Finding the biaxial strain in its plane that gives GaIn2Se4 (single layer) the wanted film height

To find the biaxial strain in its plane that brings the film height of GaIn2Se4 (single layer) to 10.53 Å, within a tolerance of 0.02 Å, a sequence of SevenNet-l3i5 calculations was run with SevenNet. Calculations are available only at -1.5, 0, +1.5 and +3 %, so the answer has to be drawn from these settings.

At 0 %, the initial calculation yields 10.37 Å.

The result falls short of the target, but one run alone does not reveal which way to move, so a further calculation at -1.5 % follows and gives 10.52 Å. Since this meets the target of 10.53 Å within the tolerance, the search ended here, having required two runs in all.